Runs with MACE-MPA-0 in MACE were made to find the pressure at which Zn8SeS7 (P3m1) had a lattice parameter c of 24.52 Å, within 0.07 Å. Only the settings 0, 5, 10, 15 and 20 GPa were available for the runs.

At 0 GPa, the first run gave 25.37 Å.

The current value was too high, and pressure usually shortens the lattice parameters. Accordingly, 10 GPa was chosen as the next setting. Its run gave 24.48 Å.

The tolerance was met at this point, and the search ended.

An interpolation between the runs placed the exact value of 24.52 Å at about 9.55 GPa.